### Finding the pressure at which WMo3S8 (Pmm2) reaches a target lattice parameter c

In this exercise, we look for the pressure at which WMo3S8 (Pmm2) has a lattice parameter c of 5.369 Å, to within 0.003 Å. The calculations use PET-OMAD-S+D3(BJ) in UPET. In this exercise, calculations are limited to 0, 1.5, 3 and 4.5 GPa.

Starting at 4.5 GPa, we obtain 5.334 Å. The current value is too low. We know that pressure usually shortens the lattice parameters. That points to 3 GPa as the next setting, and it gives 5.351 Å. A linear estimate based on the last two runs points to about 1.4 GPa. We take the nearest available setting, 1.5 GPa, which gives 5.370 Å. The result is within the tolerance, and the search is finished after three runs.